Search over share of Na replaced by Li for a wanted volume per atom of Na6CdBr8 (Fm-3m)

The share of Na replaced by Li at which the volume per atom of Na6CdBr8 (Fm-3m) reaches 24.560 Å³, within 0.300 Å³, was determined by calculations with SevenNet-l3i5+D3(BJ) in SevenNet 0.13.0. The answer has to be looked for among 0, 33.3, 50, 83.3 and 100 %, since runs are possible at these settings only.

A value of 22.471 Å³ was obtained from the first run, at 83.3 %. Too low a value was obtained, and one run does not show which way to go. A second run at 100 % gave 21.606 Å³. The last two runs, joined by a straight line, reach the target at about 43 %. The run at 50 %, the nearest available setting, gave 24.372 Å³. This lies within the tolerance, and the search was stopped after three runs.

All runs described above are listed below in the order in which they were made.

```
share replaced (%)  volume per atom (Å³)
83.3                              22.471
100                               21.606
50                                24.372
```